At which share of Pb replaced by Sn does the density of CsPbF3 (cubic perovskite) come to 4.8 g/cm³, within 0.1 g/cm³? Calculations with SevenNet-0, run in SevenNet, are used to settle this. The available settings are 0, 25, 75 and 100 %, and runs at any other setting are not possible.

Starting at 0 %, the workflow obtains 5.6 g/cm³. With the starting setting at the edge of what is available and its result above the target, the search can only proceed in one direction. It moves to 25 %, where the calculation returns 5.4 g/cm³. The value approached the target but did not reach it, so the next run is made further along, at 100 %, giving 4.6 g/cm³. Following a straight line through the previous two runs, the target should lie near 81 %. The nearest setting that can be used is 75 %, and it yields 4.9 g/cm³. This meets the target within the allowed tolerance, and the search ends with four runs in total.